Control of the lattice parameter c of Ni3PtSi2Ge2 (Pm) by the pressure

To find where the lattice parameter c of Ni3PtSi2Ge2 (Pm) equals 5.849 Å within 0.005 Å, we vary the pressure and calculate each setting with PBE in SIESTA. We compute this quantity only at 0, 1.5, 3 and 6 GPa.

A first calculation at 0 GPa gives 5.881 Å.

Because pressure usually shortens the lattice parameters and the present value is too high, we choose 3 GPa as the next setting. It gives 5.827 Å.

The straight line through the two most recent points crosses the target at roughly 1.8 GPa. Running at 1.5 GPa, as close as the settings allow, gives 5.848 Å.

This run satisfies the tolerance and completes the search.